# Finding a crystal with a required elastic constant C44 among crystals with the Heusler structure

The task is to find, among 12 crystals with the Heusler structure, a crystal whose elastic constant C44 is 81.97 GPa, allowing a deviation of 3.00 GPa. We calculate the candidates one after another with SevenNet-l3i5 in SevenNet 0.13.0.

Before we begin, it is helpful to see the mean nearest-neighbour distance of each candidate. The values in the table come from earlier calculations.

```
candidate,mean nearest-neighbour distance (Å)
Ni2AuSn,2.683
LiAg2As,2.822
Hf2NiRu,2.792
Ni2CuSn,2.585
MnNi2Si,2.461
AlRu2W,2.663
AlRu2Mo,2.650
LuYCu2,2.973
Cu2AuSn,2.760
Ni2AgSn,2.684
Ni2PtSn,2.637
CoNi2Si,2.387
```

To choose among the candidates, we can draw on earlier results for crystals with the Heusler structure. In these, crystals with a larger mean nearest-neighbour distance mostly have a lower elastic constant C44.

To begin with, we calculate Ni2CuSn and find an elastic constant C44 of 69.83 GPa.

The result lies below the target. We therefore turn to MnNi2Si, which has a smaller mean nearest-neighbour distance of 2.461 Å, and obtain 82.17 GPa.

With this result we have found the crystal we were looking for, and no further candidates need to be examined.